HSE06 calculations in VASP, one candidate at a time, are used to find which of 12 sheets that contain tellurium has an electron affinity of 4.257 eV to within 0.030 eV. Structures were relaxed beforehand with PBE+D3(BJ). Known band gaps of the candidates, from earlier calculations:

```
candidate                       form  band gap (eV)
Bi2Te3                      2 layers           0.87
W2TeSe3                     2 layers           1.52
Sb2TeSeS                    2 layers           0.65
BiSb3Te2Se4             single layer           1.32
GaTe                        3 layers           1.18
MnBi2Te2Se2                 2 layers           1.41
Bi4Te3Se3                   2 layers           0.89
InBiTeSe2               single layer           0.96
InTe         turned 180°, Te over In           1.55
Bi3SbTe6                    2 layers           0.80
BiSb3Te4Se2             single layer           1.07
CrSiTe3                     2 layers           1.02
```

The choice of candidates follows a trend seen earlier for sheets that contain tellurium. Those with a larger band gap mostly have a smaller electron affinity.

InBiTeSe2 is calculated first and gives 4.710 eV. The result is too high. Moving to a larger band gap, MnBi2Te2Se2 at 1.41 eV gives 4.242 eV. This crystal is the one that was looked for, and the search ends.